A density of 3.70 g/cm³, within 0.20 g/cm³, was sought among 11 crystals that contain silicon by calculating one candidate at a time with SevenNet-0 in SevenNet.

The candidates are listed below together with their known mean atomic mass.

```
candidate           mean atomic mass (u)
HfSi2O6 (C2)                          37
ZrTaSiC (R3m)                         78
SiSn3 (I-42d)                         96
HfSiGe2O8 (Pmmm)                      40
HfSiO4 (P-3m1)                        45
PdPt7Si7Ge (Pm)                      109
HfTiSi4 (Amm2)                        56
SiGe (P3m1)                           50
ZrSiO4 (Pmma)                         31
MgAg2SiTe4 (I-42m)                    97
LaIrSi3 (I4mm)                        83
```

Earlier results for crystals that contain silicon show that those with a higher mean atomic mass mostly have a higher density. This relation was used to guide the choice of candidates.

The search was begun with HfSiGe2O8, for which 6.57 g/cm³ was obtained. As the value exceeded the target, ZrSiO4, whose mean atomic mass is lower at 31 u, was calculated next and gave 2.14 g/cm³. A straight line through the last two results indicates a mean atomic mass near 34 u. Among those left, HfSi2O6 (37 u) is nearest and gave 3.64 g/cm³. The result matches the target of 3.70 g/cm³, and the search among the crystals was ended.